Target: a density of 11.9 g/cm³, within 0.3 g/cm³, from a pool of 12 crystals of space group Imm2. Each run covers one candidate, using r2SCAN in VASP. Below, every candidate appears with its known mean atomic mass.

```
candidate  mean atomic mass (u)
LaScAl2O6                    33
Ga3PN2                       45
ScHfV2W2                    116
TiAu3Pt5                    179
Mg2Co3O5                     31
MgCd2Te3                    105
HfTaNbC3                     81
TiNbMo2                      83
Al2SeS2                      39
CsLaAs                      116
Ti3Al8Mo                     38
ScHfW2Mo2                   131
```

For crystals of space group Imm2, earlier results mostly pair a higher mean atomic mass with a higher density. Candidates are picked with this in mind.

1. We start with ScHfV2W2, which gives 11.1 g/cm³.
2. Since the result falls short, the next pick has a higher mean atomic mass: ScHfW2Mo2 at 131 u, yielding 11.9 g/cm³.

That matches the target of 11.9 g/cm³, and the search among crystals stops here.